A target volume per atom among crystals that contain selenium

This record follows a search through 10 crystals that contain selenium for a volume per atom of 22.82 Å³, within 0.30 Å³. Each candidate is calculated in turn with r2SCAN, using the unnamed plane-wave code.

The table below gives the mean atomic mass of every candidate, which is known beforehand.

```
candidate       structure  mean atomic mass (u)
Ca6SeS5             P-62m                    40
Cd5Te2Se3             R3m                   105
MgZnTeSe               Cc                    74
YAuSe2               P3m1                   111
K2Na2H4SeS3            Cm                    25
AlWSe3S              Amm2                    80
Cu2HgSnSe4          I-42m                    95
RbCuSe       half-Heusler                    76
InAgHg2Se4             Cm                   117
SnPb3Se4             Cmmm                   132
```

Among crystals that contain selenium, a higher mean atomic mass has mostly gone with a larger volume per atom in earlier results. We use this to pick the next candidate.

For the first candidate, MgZnTeSe, the volume per atom comes out as 27.63 Å³.

The value is too high, which points to a lower mean atomic mass. The next choice, K2Na2H4SeS3 at 25 u, yields 21.05 Å³.

A straight line through the last two results puts the target at a mean atomic mass of about 38 u. Of the remaining candidates, Ca6SeS5 comes nearest (40 u), and it gives 23.91 Å³.

No candidate was found. Going by the results collected and the rule used to choose candidates, a crystal that meets the target would have a mean atomic mass between 25 u and 40 u. None of the candidates still untried falls there. The best result, 23.91 Å³, belongs to Ca6SeS5.